The question is which pressure brings the elastic constant C12 of Cr (bcc) to 163.68 GPa, within 1.00 GPa. Runs with PBEsol in Quantum ESPRESSO are used to find it. Runs could be carried out at 0, 2, 4, 6 and 8 GPa and at no other setting.

The initial setting is 6 GPa. It gives 177.27 GPa. Since the value is too high and one run gives no direction, the next run is at 2 GPa. It yields 164.02 GPa. The result meets the target of 163.68 GPa within the tolerance. No further run is needed, and the search ends after two runs.